Using PET-OMat-S in UPET 0.3.1, runs at several settings of biaxial strain in its plane are made until the maximum zone-centre phonon frequency without LO shift of WS2 (single layer) lies within 0.40 cm⁻¹ of 426.25 cm⁻¹. The setting must be one of -1, -0.5, 0, +0.5 and +1 %, as no other runs are possible.

Run one is made at 0 % and gives 425.37 cm⁻¹. Since the value is too low and a single run gives no direction, a second run follows at -1 %, with 429.77 cm⁻¹. Between -1 % and 0 % the result crosses the target, so the next run is at -0.5 %. It gives 427.59 cm⁻¹. Conclusion: no setting meets the target. -0.5 % and 0 % are neighbours, and the target of 426.25 cm⁻¹ falls between their results without either coming within the tolerance. Closest is 0 % at 425.37 cm⁻¹, and linear interpolation puts the target near -0.20 %.

Listed below, in order of execution, are the runs described so far.

```
strain (%)  max. phonon at Γ, no LO shift (cm⁻¹)
0                                         425.37
-1                                        429.77
-0.5                                      427.59
```